We want the share of Zr replaced by Sc at which ZrHfSiGe (Pmn2_1) has a density of 7.935 g/cm³, to within 0.060 g/cm³, and we find it with SevenNet-l3i5 calculations in SevenNet. Runs are possible at 0, 25, 50, 75 and 100 %, and at no other settings.

The first run, at 100 %, gives 7.340 g/cm³. The opening run sat at one end of the range of settings, and its value was too low. With only one direction left to explore, we move to 50 %, which produces 7.914 g/cm³. This is close enough to the target of 7.935 g/cm³, and the search stops.